## A screen of crystals of three elements for a given minimum direct gap

The task is to find a crystal with a minimum direct gap of 5.37 eV, within 0.20 eV. There are 11 crystals of three elements to choose from. We calculate them one by one with SCAN in VASP. The atomic positions and cells had been relaxed with r2SCAN before these runs.

The known values of the mean atomic mass are these:

| candidate | structure | mean atomic mass (u) |
|---|---|---|
| GaAlAs2 | Pmn2_1 | 61.64 |
| Al3Ga2Sb5 | Imm2 | 82.92 |
| LiInSe2 | I4/mcm | 69.93 |
| LaSc3Se6 | Imm2 | 74.76 |
| NaReO4 | I4_1/a | 45.53 |
| ZrHf3O8 | P-4m2 | 62.89 |
| Al3In5N8 | C2/m | 47.94 |
| In4SiO8 | C2/m | 47.34 |
| CaCO3 | Pnma | 20.02 |
| Na3Ag3As2 | R-3m | 67.80 |
| CaCO3 | R-3c | 20.02 |

The mean atomic mass helps us here. In earlier results for crystals of three elements, crystals with a higher mean atomic mass mostly had a smaller minimum direct gap.

The first candidate is NaReO4. Its minimum direct gap comes out as 3.85 eV.

Too low. We need a lower mean atomic mass, so we take CaCO3 (Pnma) (20.02 u). It gives 5.44 eV.

The result is close enough to 5.37 eV, and the search stops here.